The question is at which biaxial strain in the (111) plane the band gap of SiSn (zinc blende) reaches 0.456 eV, to within 0.010 eV. We answer it by calculation with PBE+D3 in CP2K 2026.2. We should keep in mind that runs can only be made at the following settings: -4.5, -3, -1.5 and 0 %.

The first calculation is done at 0 %. It gives 0.508 eV. With the first run at one end of the range and its value too high, there is only one direction left to search. −3 % comes next and yields 0.365 eV. The straight line through the two most recent results crosses the target close to −1.1 %. So we run at −1.5 %, the nearest setting, and get 0.450 eV. This is within the tolerance, and the search is complete after three runs.